Target: a band gap of 6.7 eV, within 0.2 eV, among 8 crystals with the rock-salt structure. Calculations run one candidate at a time, with r2SCAN0 in VASP 6.6.1.

The mean atomic mass is already known for every candidate and is listed below.

\begin{tabular}{lr}
\hline
candidate & mean atomic mass (u) \\
\hline
AgBr & 94 \\
NaCl & 29 \\
CaO & 28 \\
KBr & 60 \\
KI & 83 \\
BaTe & 132 \\
KF & 29 \\
CaSe & 60 \\
\hline
\end{tabular}

Guide for the choice: in earlier results for crystals with the rock-salt structure, mean atomic mass and band gap mostly move in opposite directions, a higher mean atomic mass with a smaller band gap.

A first calculation for KF gives 9.4 eV. That is too high, so the next candidate should have a higher mean atomic mass: KI, with 83 u, which gives 6.0 eV. Since the value is too low, KBr is tried next for its lower mean atomic mass of 60 u. It gives 6.7 eV. This is the crystal sought, and the search ends.